**Crystal selection by ionisation energy among films with (001) faces**

This search determines which of 12 films with (001) faces reaches an ionisation energy of 5.705 eV within 0.100 eV. The ionisation energy is obtained with HSE06 in Quantum ESPRESSO 7.5, for one candidate per run. Prior to these calculations, all structures were relaxed with r2SCAN. Values of band gap for all candidates are available from earlier calculations and are given in the table.

| candidate | crystal structure | film | band gap (eV) |
|---|---|---|---|
| SrS(001) | rock salt | 14.9 Å | 3.500 |
| CdCl2(001) | Pnnm | 9.7 Å | 3.613 |
| ZrTiO4(001) | P2_1 | 5.1 Å | 4.160 |
| LiScO2(001) | P4_12_12 | 4.9 Å | 4.297 |
| CaCl2(001) | Pnnm | 6.2 Å | 5.896 |
| CaMoO4(001) | I4_1/a | 11.3 Å | 4.787 |
| NaHS(001) | P2_1/m | 11.6 Å | 4.305 |
| TiO2(001) | Pbcn | 4.9 Å | 3.989 |
| SiO2(001) | rutile | 12.1 Å | 4.434 |
| BaO(001) | rock salt | 8.4 Å | 2.938 |
| MgNb2S4(001) | Pnnm | 8.4 Å | 0.559 |
| CaBr2(001) | rutile | 8.8 Å | 5.323 |

Selection rule, valid for films with (001) faces: a larger band gap mostly indicates a higher ionisation energy, according to earlier results.

Run 1, ZrTiO4(001): 5.542 eV. Since the value falls short of the target, the search moves to a larger band gap. LiScO2(001), at 4.297 eV, gives 5.721 eV. The search is complete: the crystal sought has been identified after two runs.